# Volume per atom of Sr2CdFeO4 (I4/mmm) as a function of biaxial strain in the (100) plane

This search varies the biaxial strain in the (100) plane for Sr2CdFeO4 (I4/mmm). The target is a volume per atom of 13.71 Å³, give or take 0.03 Å³. The calculations use PBEsol in SIESTA. Calculations can be done for -2.4, -1.6, -0.8 and 0 % and for no other setting.

A run at 0 % comes first. It gives 14.07 Å³.

The current value is too high. The next setting follows from physics, because stretching a crystal usually gives it more volume. We choose −1.6 %. It yields 13.72 Å³.

The result lies within the tolerance. No further runs are needed.